At which share of In replaced by Al does the band gap of MgIn4CdS8 (F-43m) reach 1.559 eV, within 0.060 eV? We answer this with calculations using WC in GPAW 26.7.0. The structures used here come from an earlier relaxation with r2SCAN. Settings in between cannot be run. The allowed settings are 0, 25, 50, 75 and 100 %.

The first setting tried is 50 %. It yields 1.764 eV. We are above the target. With one run, the trend is unknown. The next run is at 75 % and gives 1.797 eV.

The result drifted from the target. So we turn around and run at 25 %. It gives 1.564 eV. The tolerance is met. The search took three runs in total.